Among 10 crystals that contain sulfur, one with a mean nearest-neighbour distance of 2.526 Å (tolerance 0.010 Å) is sought. Candidates are calculated one by one using PBE+D3(BJ) in the unnamed code.

The mean atomic mass is already known for all candidates and is listed as follows.

```
candidate	mean atomic mass (u)
Nb2Se3SBr4 (Cm)	77.44
VWS4 (P-6m2)	60.50
Ga6TeSe2S3 (Cm)	66.67
Ti2VSe2S4 (P3m1)	48.10
Zr4Te3Se3S2 (P3m1)	87.39
CrMoS4 (P-6m2)	46.03
In6TeSe2S3 (Cm)	89.22
Re2Se3S (P-6m2)	106.90
ZrPtS4 (P-1)	69.09
TaW3Se4S4 (P3m1)	98.05
```

The choice of candidates follows a trend seen earlier for crystals that contain sulfur. Where the mean atomic mass is higher, the mean nearest-neighbour distance is mostly larger as well.

Starting with Ti2VSe2S4, the calculated mean nearest-neighbour distance is 2.416 Å. Too low. Moving to a higher mean atomic mass, ZrPtS4 (69.09 u) is calculated and yields 2.431 Å. This is too low, so a crystal with a higher mean atomic mass is next: Zr4Te3Se3S2, with 87.39 u. It gives 2.703 Å. A straight line through the two latest points meets the target near a mean atomic mass of 75.48 u, so Nb2Se3SBr4 (77.44 u) is chosen. Result: 2.491 Å. Result of four runs: the target of 2.526 Å was not reached. According to the data collected and the rule used to choose candidates, the wanted crystal should have its mean atomic mass between 77.44 u and 87.39 u. No untried candidate lies in that interval. The nearest value was 2.491 Å, for Nb2Se3SBr4.